The question is at which share of Au replaced by In the lattice parameter a of ZnAu (CsCl type) reaches 3.219 Å, within 0.003 Å. I answered it with calculations using PBE in VASP. As for the grid, it covers 0, 6.25, 12.5 and 25 % and nothing in between, since no other settings could be run.

I began at 25 % and got 3.247 Å.
With the first run at the end of the range already too high, the search could only move one way. Running 6.25 % gave 3.201 Å.
Linearly, the last two runs point to about 13.6 %. I used 12.5 %, the nearest setting, and got 3.219 Å.
Close enough: the result is within tolerance, and three runs were needed in total.